### Data on BaSrRu2O6 (Fm-3m): pressure and the resulting density

At which pressure does the density of BaSrRu2O6 (Fm-3m) come to 6.829 g/cm³, within 0.010 g/cm³? Calculations with MACE-MPA-0 in MACE are used to answer this. Calculations are available only at the following settings: 0, 2, 4 and 8 GPa.

A first calculation at 0 GPa gives 6.669 g/cm³.

It is known that pressure raises the density. With the current value too low, the next run therefore uses 2 GPa and returns 6.748 g/cm³.

A straight line through the last two runs reaches the target at about 4.1 GPa. The nearest available setting is 4 GPa, which gives 6.823 g/cm³.

This value is acceptable, being within the tolerance, and the search concludes with three runs in all.